## Identifying a crystal of suitable band gap among crystals that contain bromine

The task is to identify which of 12 crystals that contain bromine reaches a band gap of 5.639 eV within 0.200 eV. Calculations with HSE06@PBE in GPAW treat one candidate at a time. The geometries had been optimized with PBEsol prior to the calculations reported here.

The following table gives the known mean atomic mass of every candidate.

| candidate | structure | mean atomic mass (u) |
|---|---|---|
| Cs2Sn2BrCl5 | Cmmm | 76.04 |
| CsKPb2Br6 | Amm2 | 106.58 |
| KBrO3 | P2_1/m | 33.40 |
| Cs2InAgBr3Cl3 | Fmm2 | 83.46 |
| Li3BrO | Pm-3m | 23.34 |
| CsCaBr3 | cubic perovskite | 82.54 |
| Ag2BrCl | Amm2 | 82.77 |
| Cs2GePbIBr5 | I4mm | 107.21 |
| Cd3Br2Cl2F2 | Fmmm | 67.33 |
| Li2BrCl | P4/mmm | 32.31 |
| YBiSbBrO4 | I4/mmm | 70.44 |
| RbAu3PBr | P3m1 | 131.21 |

For crystals that contain bromine, earlier results indicate that the mean atomic mass and the band gap mostly move in opposite directions: a higher mean atomic mass tends to accompany a smaller value of band gap. The choice of candidates follows this.

The first candidate is Ag2BrCl, with a band gap of 1.571 eV.

This result is too low, so the next candidate has a lower mean atomic mass: Li2BrCl, with 32.31 u. It gives 6.905 eV.

A linear estimate from the last two results puts the target near a mean atomic mass of 44.29 u. The nearest remaining candidate is KBrO3 (33.40 u), which yields 5.738 eV.

The crystal therefore meets the requirement, and no further candidate is examined.